**The density of MgTi2O4 (spinel) as a function of biaxial strain in the (001) plane**

We seek the biaxial strain in the (001) plane that brings the density of MgTi2O4 (spinel) to 3.925 g/cm³. The tolerance is 0.005 g/cm³. Calculations use PET-OMat-S in UPET 0.3.1. Calculations are available only at -2.4, -1.6, -0.8 and 0 %.

At 0 %, the result is 3.910 g/cm³.

The current result is too low. It is known that stretching a crystal usually lowers its density. The search therefore moves to -0.8 %, which gives 3.936 g/cm³.

Results for -0.8 % and 0 % enclose the target of 3.925 g/cm³. These settings are neighbours, and both miss the tolerance. The best result is 3.936 g/cm³, for -0.8 %. Interpolating linearly gives an estimate of about -0.46 %.